So here's the problem: for ZnS (wurtzite), what biaxial strain in the (11-20) plane gives a maximum zone-centre phonon frequency without LO shift of 342.23 cm⁻¹, to within 2.00 cm⁻¹? We'll work it out with PBEsol calculations in GPAW 26.7.0. Runs exist for -3, -1.5, 0, +1.5 and +3 %. Those are the only settings we can pick from.

Starting at +3 %, the result is 314.32 cm⁻¹. So the opening run was at the edge of the range, and it gave too low a value. There is no room to go further out, which means every remaining candidate is on one side. We take +1.5 % next and get 326.61 cm⁻¹. If we draw a straight line through the last two runs, it reaches the target at about −0.4 %. The nearest setting we can use is 0 %, and that gives 338.36 cm⁻¹.

That step went the right way, but not far enough, so we go further, to −3 %. It gives 358.75 cm⁻¹. Somewhere between −3 % and 0 % the target must be reached, so we try −1.5 % next and get 349.23 cm⁻¹. The search stops with no setting found. The two neighbours −1.5 % and 0 % bracket the target, 342.23 cm⁻¹, but both results are outside the tolerance. We report 0 % as the closest, at 338.36 cm⁻¹, and note that a straight line between the two results reaches the target at about −0.5 %.